Search among crystals that contain cadmium for a crystal with a given maximum zone-centre phonon frequency without LO shift

Among 16 crystals that contain cadmium, a crystal with a maximum zone-centre phonon frequency without LO shift of 503.6 cm⁻¹, within 20.0 cm⁻¹, was sought. Candidates were calculated one after another using SevenNet-l3i5 in SevenNet 0.13.0.

The following values of mean nearest-neighbour distance, one per candidate, came from earlier calculations.

| candidate | mean nearest-neighbour distance (Å) |
|---|---|
| Zn2Cd2Te3Se (R3m) | 2.69 |
| Zn4CdCuO6 (Cm) | 2.01 |
| MgCdTe2 (R3m) | 2.83 |
| Sr2Cd5Co5 (P-6m2) | 2.70 |
| SrCd2P2 (P-3m1) | 2.76 |
| Sr2Cd5Ag5 (P-6m2) | 2.98 |
| CdHg2Te2Se (I-4m2) | 2.81 |
| CdHg4Te5 (Imm2) | 2.88 |
| CdSi2SnO6 (C2/c) | 1.77 |
| CdPb5Se2S4 (C2/m) | 2.87 |
| ScInCdO4 (R3m) | 2.14 |
| In8CdNi (C222) | 2.73 |
| ZnCd5Se5S (Pm) | 2.60 |
| CdFeIrPb (P4mm) | 2.79 |
| Cd2SiO4 (Pbam) | 1.97 |
| BeCd5Se3S3 (P3m1) | 2.51 |

In earlier results for crystals that contain cadmium, a lower maximum zone-centre phonon frequency without LO shift was mostly found where the mean nearest-neighbour distance was larger. This trend guided the search.

The first calculation, for CdFeIrPb, gave 175.9 cm⁻¹.

Being too low, the value called for a crystal with a smaller mean nearest-neighbour distance. ScInCdO4, at 2.14 Å, was chosen and gave 560.4 cm⁻¹.

The result was above the target, so the next candidate had a larger mean nearest-neighbour distance. This was ZnCd5Se5S (2.60 Å), which gave 247.9 cm⁻¹.

To bring the value up toward the target, BeCd5Se3S3 was taken next for its smaller mean nearest-neighbour distance of 2.51 Å. The result was 516.4 cm⁻¹.

Its result lay close enough to the target of 503.6 cm⁻¹, so this was the crystal that was looked for.